This part looks for a crystal among 9 crystals of space group P3m1 that contain oxygen whose minimum direct gap is 4.4 eV, with a tolerance of 0.1 eV. Candidates are calculated one after the other with revPBE, using GPAW. For the relaxation of the crystal structures, PBE was used, a different method from the one behind these values. Each candidate's mean atomic mass is known in advance and appears in the table below.

```
candidate,mean atomic mass (u)
KLiSO,23.52
RbLiSO,35.12
LaY2ScO6,45.77
CsLiSO,46.98
LaLu2ScO6,62.98
Zn2CdO3,48.53
LaLuO3,72.38
NaLiSO,19.50
Mg2CdO3,34.84
```

The choice of candidates was guided by a trend seen in earlier results for crystals of space group P3m1 that contain oxygen: those with a higher mean atomic mass mostly have a larger minimum direct gap. Starting with Zn2CdO3, the minimum direct gap comes out as 0.2 eV. The result lies below the target, so LaLuO3 is tried next, as its mean atomic mass is higher (72.38 u). It gives 4.4 eV. This result is close enough to the target of 4.4 eV, so the search ends with this crystal after two runs.